Matching a required maximum zone-centre phonon frequency without LO shift within crystals of space group Pmm2 that contain tin

This entry searches 10 crystals of space group Pmm2 that contain tin for a maximum zone-centre phonon frequency without LO shift of 200.18 cm⁻¹ within 3.00 cm⁻¹, calculating one candidate at a time by PET-OMat-S in UPET 0.3.1.

Earlier calculations give the following values of mean nearest-neighbour distance for the candidates.

\begin{tabular}{lr}
\hline
candidate & mean nearest-neighbour distance (Å) \\
\hline
Ni3Au3Sn2 & 2.69 \\
Ni3Ag3Sn2 & 2.74 \\
Cu3Ag3SnBi & 2.74 \\
Ni3Cu3Sn2 & 2.59 \\
Si2Sn3Pb3 & 2.78 \\
InCu6Sn & 2.57 \\
Pd12Sn3Sb & 2.81 \\
In2CuAu4Sn & 2.79 \\
CdSnSeS & 2.68 \\
CuAg2Sn & 2.87 \\
\hline
\end{tabular}

Among crystals of space group Pmm2 that contain tin, a larger mean nearest-neighbour distance has mostly gone with a lower maximum zone-centre phonon frequency without LO shift in earlier results. I let this guide which candidate to try. The first candidate is Ni3Cu3Sn2, and its maximum zone-centre phonon frequency without LO shift comes out as 232.64 cm⁻¹. The value exceeds the target. Next comes CdSnSeS, with a larger mean nearest-neighbour distance of 2.68 Å, and it gives 207.90 cm⁻¹. Drawing a straight line through the two latest results, I expect the target at a mean nearest-neighbour distance of roughly 2.71 Å. Among those left, Ni3Au3Sn2, at 2.69 Å, is nearest, and I obtain 198.25 cm⁻¹. The search is complete after three runs, since this is the crystal sought.